## Density of TaMo3S8 (Imm2) as a function of biaxial strain in the (010) plane

We search for the biaxial strain in the (010) plane that brings the density of TaMo3S8 (Imm2) to 5.258 g/cm³. The tolerance is 0.020 g/cm³. All runs use rev-vdW-DF2 in VASP 6.6.1. Runs are possible only at 0, +1.5, +3 and +4.5 %.

The first run, at 0 %, gives 5.533 g/cm³.

The current value is too high. The next setting follows from physics, because stretching a crystal usually lowers its density. We choose +3 %. It yields 5.269 g/cm³. This falls within the tolerance of the target value, 5.258 g/cm³. The search ends after two runs.